Which of 10 crystals that contain silicon has an estimated Vickers hardness of 8.61 GPa, within 0.70 GPa? The estimated Vickers hardness is calculated with PET-OMAD-S in UPET 0.3.1, one candidate at a time.

For each candidate, the bulk modulus is known from earlier calculations:

| candidate | structure | bulk modulus (GPa) |
|---|---|---|
| SiGe6Sn5 | P31m | 52.33 |
| Si3Ge | P-4m2 | 82.29 |
| SiGe4Sn | I-4m2 | 61.12 |
| Si4Ge3Sn2C3 | P3m1 | 101.54 |
| SiGe3C4 | P-43m | 186.69 |
| Si6GeC7 | R3m | 208.04 |
| Si7C | P3m1 | 99.36 |
| SiGe | P3m1 | 76.10 |
| Si3Ge4Sn2C | Imm2 | 77.66 |
| Si7SnC8 | F-43m | 200.64 |

Within crystals that contain silicon, earlier data link a higher bulk modulus with a higher estimated Vickers hardness in most cases. This guides the choice, and the rule is not applied beyond crystals that contain silicon. A first calculation for SiGe yields 6.88 GPa. The result falls short of the target. Next is Si3Ge, whose bulk modulus is higher at 82.29 GPa, and it gives 7.25 GPa. Below target, so a higher bulk modulus is needed. Si7C, at 99.36 GPa, gives 8.50 GPa. The search stops here, since this crystal meets the target. Total: three runs.